### Adjusting the mean nearest-neighbour distance of Ba2ScTaO6 (P4/mmm) by varying the biaxial strain in the (110) plane

The question here is which biaxial strain in the (110) plane gives Ba2ScTaO6 (P4/mmm) a mean nearest-neighbour distance of 2.1960 Å, to within 0.0008 Å. Calculations with PET-OMat-S, run in UPET, are used to answer it. Within this protocol, a run can be made at each of 0, +0.5, +1 and +1.5 %, and at no setting outside this list.

At 0 %, the starting point, the calculation gives 2.1904 Å. So far the result is too low. It is known that stretching a crystal usually moves its atoms apart. The search therefore continues with +0.5 %, and the calculation returns 2.1942 Å. The value moved toward the target but did not reach it. Going further, to +1.5 %, gives 2.2019 Å. The target is enclosed by the runs at +0.5 % and +1.5 %. A run at +1 %, inside that range, gives 2.1980 Å. The target of 2.1960 Å lies between the results for +0.5 % and +1 %, which are neighbouring settings, but neither result is within the tolerance. The closest is +0.5 %, with 2.1942 Å. A straight line between the two results reaches the target at about +0.74 %.